Target: a formation energy of -3.20 eV/atom, within 0.10 eV/atom, among 15 crystals that contain hafnium. Each candidate is calculated separately with r2SCAN in VASP 6.6.1. For each candidate, the mean nearest-neighbour distance from earlier calculations is as follows.

| candidate | structure | mean nearest-neighbour distance (Å) |
|---|---|---|
| ZrHfV4 | F-43m | 2.73 |
| HfSi | Pnma | 2.58 |
| HfTiSi3Ge | Cm | 2.54 |
| HfTi2N3 | P-3m1 | 2.16 |
| HfTiTa2N4 | P2/m | 2.18 |
| HfTiN2 | Cm | 2.16 |
| HfTaN2 | C2 | 2.18 |
| ZrHfSiGe | Pmmm | 2.72 |
| HfNiIrSi2 | Cccm | 2.40 |
| HfTi2MoSi4 | Pmmm | 2.58 |
| ZrHfNb2O8 | Amm2 | 2.05 |
| HfNb4N5 | C2/m | 2.18 |
| HfCoPtSi2 | Cmme | 2.39 |
| ZrHfO4 | I-4m2 | 2.06 |
| HfTiV2O8 | P1 | 1.86 |

Past results on crystals that contain hafnium point one way. A larger mean nearest-neighbour distance usually comes with a higher formation energy, and that helps decide what to try.

1. Candidate 1 is HfNb4N5, with a formation energy of -1.36 eV/atom.
2. That's too high, so next is a crystal with a smaller mean nearest-neighbour distance: HfTiV2O8, at 1.86 Å. It gives -3.11 eV/atom.

This result fits, so this crystal is the answer and the search ends.